It was to be found at which biaxial strain in the (001) plane the density of GeBiSbTe4 (P2) comes to 6.49 g/cm³, within 0.02 g/cm³. For this, calculations were run with PBE in GPAW. Runs can only be carried out at the following settings: -2.4, -1.2, 0, +1.2 and +2.4 %.

First, a run at 0 % was made, giving 6.39 g/cm³. So far the value is too low. The next setting, −2.4 %, was picked on the side indicated by the fact that stretching a crystal usually lowers its density, and it gave 6.57 g/cm³. By a linear estimate through the last two runs, about −1.3 % would be needed. At −1.2 %, the nearest setting available, 6.48 g/cm³ was obtained. The tolerance is met by this value, so the search was concluded.